Among 15 crystals of three elements, the aim is to find a crystal with a minimum direct gap of 3.35 eV, within 0.08 eV. The calculations use GLLB-SC in GPAW and treat one candidate at a time. Structural relaxation had been done earlier, with rev-vdW-DF2. For every candidate, the mean atomic mass is known in advance. The values are as follows.

```
candidate,structure,mean atomic mass (u)
PtSn3Se8,C2/m,99
Ge2NF,Pmn2_1,45
ZrPtS4,P-3m1,69
Ge4Se3S,P2_1,70
W2Te3Se,C2/m,138
Ge2IN,Pmn2_1,72
WMoTe4,P-3m1,132
Sn2SeS,P2_1/m,87
W3MoS8,Pmm2,75
TiPbCl6,R3,58
SnPb3O4,P4mm,101
MgSnO2,Aem2,44
PdSeO3,P2_1/m,47
Mo2Te3Se,P-6m2,109
ZnPbS2,R3m,84
```

Since earlier results for crystals of three elements show that those with a higher mean atomic mass mostly have a smaller minimum direct gap, the mean atomic mass of each candidate offered a guide to where its minimum direct gap would lie.

For the first candidate, WMoTe4, the calculated minimum direct gap is 1.20 eV.

This is below the target, and TiPbCl6 is chosen next for its lower mean atomic mass of 58 u. It yields 3.33 eV.

This is the crystal sought, since its result meets the target of 3.35 eV.